Matching the mean nearest-neighbour distance to a target across crystals of three elements

Among 11 crystals of three elements, which reaches a mean nearest-neighbour distance of 2.3671 Å to within 0.0200 Å? Unnamed-code calculations with rVV10, one candidate at a time, will tell.

The table gives the known mean atomic mass of every candidate.

| candidate | mean atomic mass (u) |
|---|---|
| MgGe3O4 (Amm2) | 38.3 |
| GePbSe2 (P-6m2) | 109.4 |
| TaMoS4 (P-6m2) | 67.5 |
| MoTeS (R3m) | 85.2 |
| ReAsBr (P-6m2) | 113.7 |
| Sn4Se7S (Cm) | 88.3 |
| TaSnTe4 (P2/m) | 135.0 |
| TiMoTe4 (P-6m2) | 109.0 |
| AlB5Sb6 (P-62m) | 67.6 |
| GaInSe2 (R3m) | 85.6 |
| WMoSe4 (Pmma) | 99.3 |

Guide for the choice: in earlier results for crystals of three elements, the mean nearest-neighbour distance was mostly larger where the mean atomic mass was higher. We start with Sn4Se7S and obtain 2.7391 Å. Too high, so next comes a crystal with a lower mean atomic mass: MgGe3O4, at 38.3 u. It gives 2.0072 Å. A straight line through the last two results gives a target mean atomic mass of about 62.9 u. TaMoS4, at 67.5 u, is the closest one left and yields 2.4679 Å. The search stops here. To reach the target of 2.3671 Å, the crystal should have a mean atomic mass between 38.3 u and 67.5 u. No untried candidate lies in this window. The nearest value came from TaMoS4: 2.4679 Å.